The density of Ti2Si3C5 (P3m1) depends on the pressure, and MACE-MPA-0 runs in MACE are used to find where it reaches 3.59 g/cm³, within 0.01 g/cm³. The set of permitted settings is limited to 0, 2, 4 and 8 GPa.

At 0 GPa, the first run yields 3.44 g/cm³. It is known that pressure raises the density. As the value so far is too low, 2 GPa is the appropriate next setting. It yields 3.48 g/cm³.

The linear estimate from the last two runs is about 7.5 GPa. The run at 8 GPa, the closest available setting, gives 3.59 g/cm³. The search ends at 8 GPa, where the result of 3.59 g/cm³ is within the tolerance.